**Searching among crystals that contain aluminium for a chosen Young's modulus**

This search runs through 12 crystals that contain aluminium, one calculation at a time, until one has a Young's modulus of 110.8 GPa, within 9.0 GPa. All calculations use MACE-MPA-0 in MACE. Earlier calculations already provide the formation energy of each candidate, as listed below.

\begin{tabular}{lrr}
\hline
candidate & structure & formation energy (eV/atom) \\
\hline
TiAl2Mo3C2 & P3m1 & -0.3572 \\
TiAl4Co2Mo & Pmm2 & -0.2518 \\
YSc2AlN4 & R-3m & -1.6041 \\
TiAlCN & R3m & -0.8293 \\
Al2GaIn3Sb4As2 & Cm & -0.1885 \\
NbAl2Ni & Heusler & -0.1742 \\
Al3NiCuRh & Amm2 & -0.5125 \\
Ba2AlSbO6 & P4/mmm & -2.5181 \\
Al3GaCu4O8 & P-3m1 & -2.0144 \\
Ti3AlNi4 & Im-3m & -0.4123 \\
Al4GaAs5 & Imm2 & -0.4606 \\
Al6Ga2As7P & Cm & -0.4657 \\
\hline
\end{tabular}

In earlier results for crystals that contain aluminium, the formation energy and the Young's modulus have mostly moved in opposite directions, so that a higher formation energy meant a lower Young's modulus. The search follows this trend.

1. The calculation for Al3NiCuRh, the first candidate, gives 152.3 GPa.
2. This is too high, so the next candidate should have a higher formation energy: NbAl2Ni, with -0.1742 eV/atom. It gives 104.7 GPa.

NbAl2Ni meets the target with 104.7 GPa, after two runs.